The question here is which strain along [010] under uniaxial stress sets the volume per atom of Al2Ga4As3P3 (P1) to 20.98 Å³, within 0.02 Å³, and we answer it with r2SCAN+D3(BJ)-ATM calculations in the unnamed plane-wave code. Only the settings -3, -2, -1 and 0 % are open to calculation.

The search begins at -2 %, where the result is 21.09 Å³.

The value so far is too high. Since stretching a crystal usually gives it more volume, the next run moves to -3 %, which gives 20.98 Å³. With this value inside the tolerance, no further run is needed.